The goal is a transverse strain of −0.234 % for WP2 (Cmc2_1), within 0.050 %. The setting varied is the strain along [010] under uniaxial stress. Calculations use PBE in VASP 6.6.1. Runs are possible only at the following settings: -2, -1, +1 and +2 %.

The first run is at +2 %. It gives −0.464 %.

The current value is too low. It is known that a crystal that is stretched in one direction usually shrinks across it. The search therefore moves to +1 %, which gives −0.235 %. The result matches the target of −0.234 % within the tolerance. No further runs are needed.